Screening crystals that contain zirconium for a target formation energy

Among 14 crystals that contain zirconium, which one has a formation energy equal to −2.9533 eV/atom, to within 0.1000 eV/atom? We answer this by calculating the formation energy of candidates in turn, using PBEsol in VASP 6.6.1.

We begin with the mean nearest-neighbour distance of each candidate, known from previous calculations and set out below.

| candidate | structure | mean nearest-neighbour distance (Å) |
|---|---|---|
| Zr2TaNbN4 | P2_1/m | 2.2070 |
| ZrCo4Mo | F-43m | 2.4919 |
| Zr4Hf2TiNbO16 | Imm2 | 2.0359 |
| BaSc2ZrO6 | P2_1/c | 2.0425 |
| ZrHf3O8 | P2/m | 2.0766 |
| Zr2CO | R-3m | 2.2858 |
| Zr2Hf2C3N | R-3m | 2.2786 |
| ZrHfSi2O8 | Pmmm | 1.8935 |
| Zr2NbSiO8 | P-4m2 | 1.9747 |
| Zr3Ti3C2N4 | Pmm2 | 2.1716 |
| Zr5CN4 | C2/m | 2.2716 |
| Sr2ZrTaO6 | P4/mmm | 2.1922 |
| Zr2SiGeSe8 | Pmmm | 2.5319 |
| SrZrO3 | Imma | 2.1700 |

In earlier results for crystals that contain zirconium, those with a larger mean nearest-neighbour distance have mostly had a higher formation energy, so we choose candidates with this in mind. Take Zr2NbSiO8 first. Its calculated formation energy is −2.8251 eV/atom. That is too high, so we turn to a crystal with a smaller mean nearest-neighbour distance: ZrHfSi2O8, whose mean nearest-neighbour distance is 1.8935 Å. It gives −2.9019 eV/atom. So this is the crystal we were seeking, and no further candidates need be examined.